Among 9 crystals that contain zirconium, one is sought with an elastic constant C33 of 57.5 GPa, within 10.0 GPa. Since each elastic constant C33 must be calculated with SevenNet-l3i5+D3(BJ) in SevenNet, the candidates are taken one by one. The table below lists the mean nearest-neighbour distance of every candidate, taken from earlier calculations.

| candidate | structure | mean nearest-neighbour distance (Å) |
|---|---|---|
| ZrO2 | P4_2/nmc | 2.095 |
| Zr2NiPtGe2 | P-4m2 | 2.564 |
| ZrTiZn2O6 | R3 | 1.969 |
| Zr3HfS8 | R-3m | 2.549 |
| ScZr2TaO8 | I-4 | 2.022 |
| CeZrS2O2 | R3m | 2.363 |
| Zr2SiGeO8 | I-4m2 | 1.771 |
| ScZrTiTaO8 | I-4 | 1.976 |
| Zr3Hf2O10 | R-3m | 2.193 |

For crystals that contain zirconium, earlier results indicate that a larger mean nearest-neighbour distance mostly goes with a lower elastic constant C33, and the choice of candidates is guided by this.

The first candidate is ZrTiZn2O6, and its elastic constant C33 comes out as 235.8 GPa. The result exceeds the target. The next candidate therefore has a larger mean nearest-neighbour distance: CeZrS2O2 (2.363 Å), which gives 50.5 GPa. This agrees with the target of 57.5 GPa within the tolerance, which identifies the crystal sought after two runs.